This search determines the pressure that gives Ga2TeSe (P-6m2) a maximum zone-centre phonon frequency without LO shift of 300.9 cm⁻¹ within 0.8 cm⁻¹. Each run is a PBE+D3(BJ) calculation in VASP. Results can be obtained for 0, 1, 2 and 4 GPa, and for no setting in between or beyond.

The search begins at 0 GPa, which gives 293.7 cm⁻¹. Starting from an extreme setting gave a value that is too low. That leaves settings on one side only, and the next run, with 1 GPa, gives 299.2 cm⁻¹. Continuing in the same direction, the next run is at 4 GPa and yields 313.2 cm⁻¹. With the target bracketed by 1 GPa and 4 GPa, the next setting is 2 GPa. The result is 303.4 cm⁻¹. The search ends without a setting inside the tolerance. Of the two neighbours 1 GPa and 2 GPa, which bracket 300.9 cm⁻¹, the closer result comes from 1 GPa, with 299.2 cm⁻¹. Interpolating linearly between them gives about 1.4 GPa.